Which of 10 crystals that contain scandium has an effective hole mass of 0.55 mₑ, within 0.05 mₑ? The effective hole mass is calculated with r2SCAN in Quantum ESPRESSO 7.5, one candidate at a time. The structures used here were relaxed with PBE in advance. Earlier calculations give the following minimum direct gap for the candidates.

<table>
<tr><th>candidate</th><th>structure</th><th>minimum direct gap (eV)</th></tr>
<tr><td>ScAl2BP4</td><td>P3m1</td><td>1.0</td></tr>
<tr><td>ScNbO4</td><td>P-4m2</td><td>2.5</td></tr>
<tr><td>YScN2</td><td>P4/mmm</td><td>0.5</td></tr>
<tr><td>LaYSc2O6</td><td>P-3m1</td><td>3.8</td></tr>
<tr><td>LaScO3</td><td>P-3m1</td><td>3.5</td></tr>
<tr><td>ScAl2BN4</td><td>P3m1</td><td>2.7</td></tr>
<tr><td>ScCuS2</td><td>P3m1</td><td>1.9</td></tr>
<tr><td>LaScB2O6</td><td>R-3</td><td>5.3</td></tr>
<tr><td>YScB2O6</td><td>R-3</td><td>5.2</td></tr>
<tr><td>LaScO3</td><td>P3m1</td><td>4.2</td></tr>
</table>

Earlier results for crystals that contain scandium show that those with a larger minimum direct gap mostly have a larger effective hole mass. This guides the choice here. First: LaScO3 (P-3m1), with an effective hole mass of 3.60 mₑ. Too high. Next comes YScN2, with a smaller minimum direct gap of 0.5 eV, giving 0.36 mₑ. A linear estimate gives a minimum direct gap of about 0.7 eV. The closest remaining candidate is ScAl2BP4, at 1.0 eV, with 0.49 mₑ. Below the target. A larger minimum direct gap is tried with ScNbO4 (2.5 eV), which gives 1.41 mₑ. Above the target. A smaller minimum direct gap is tried with ScCuS2 (1.9 eV), which gives 0.57 mₑ. That matches the target of 0.55 mₑ, so this is the crystal sought. The search ends after five runs.